Searching crystals of space group I-4 that contain oxygen for a target density

The goal is a density of 5.0 g/cm³, within 0.2 g/cm³, among 14 crystals of space group I-4 that contain oxygen. Each candidate is calculated in turn, using SevenNet-l3i5+D3(BJ) in SevenNet.

The candidates and their known mean atomic masses are as follows.

```
candidate   mean atomic mass (u)
ZrHfSiGeO8                    42
CaZrTiPbO6                    48
LaScTaNbO8                    49
GaPO4                         27
Zn4SiSnO8                     38
AlNO4                         17
ScTaGe2O8                     42
BPO4                          18
ScAsO4                        31
ScBiO4                        53
LiSiBO4                       16
ScSbO4                        38
LaLuNb2O8                     52
LaScTa2O8                     56
```

The choice is guided by earlier results for crystals of space group I-4 that contain oxygen: where the mean atomic mass is higher, the density is mostly higher as well. Starting from ScAsO4, the calculated density is 2.3 g/cm³. Too low. Moving to a higher mean atomic mass, we try LaScTaNbO8 (49 u) and get 6.4 g/cm³. With the result too high, we turn to Zn4SiSnO8, which has a lower mean atomic mass (38 u). Result: 5.0 g/cm³. Here the search ends, since this is the crystal that was looked for.